Here it is shown how one of 14 crystals that contain sulfur can be found with a band gap within 0.200 eV of 2.205 eV. Each calculation is made with B3LYP in VASP and covers a single candidate. Before these calculations, the crystal structures had been relaxed with PBEsol.

For all candidates, the mean atomic mass is known in advance. It is given in the table below.

| candidate | structure | mean atomic mass (u) |
|---|---|---|
| Zn2SeS | R3m | 60.4 |
| BaPbS2O6 | P2_1/m | 50.5 |
| Li2H2SO5 | P2_1 | 12.8 |
| Zn3CdS4 | P-43m | 54.6 |
| Li12Ga4SO11 | Amm2 | 20.4 |
| CdS | zinc blende | 72.2 |
| Mg5Se2S3 | R3m | 37.6 |
| NaBiS2 | Pmmn | 74.0 |
| Sn4TeSeS6 | R3m | 72.8 |
| Cd3Hg2Te4S | Cm | 128.1 |
| LiCuS2 | Pnnm | 33.7 |
| Ga2CdS4 | spinel | 54.3 |
| Zn5Se2S3 | Cm | 58.1 |
| Zn2SeS | P-4m2 | 60.4 |

From earlier results it is known that, for crystals that contain sulfur, the band gap is mostly smaller when the mean atomic mass is higher. This rule, which is limited to crystals that contain sulfur, is followed here.

First, Li12Ga4SO11 is calculated, and a value of 3.472 eV is found. The value is too high. The next candidate is therefore Mg5Se2S3, whose mean atomic mass of 37.6 u is higher, and 4.260 eV is found for it. The result for Mg5Se2S3 has moved away from the target, against the rule of thumb. So mean atomic mass is not all that counts, and the search is continued. A higher mean atomic mass should bring the value down, so CdS is chosen, with 72.2 u. Its result is 2.532 eV. A straight line through the last two results puts the target at a mean atomic mass of about 78.7 u. Of the remaining candidates, NaBiS2 comes nearest, with 74.0 u, and gives 2.152 eV. Since the result is close enough to the target, 2.205 eV, this crystal is taken as the answer.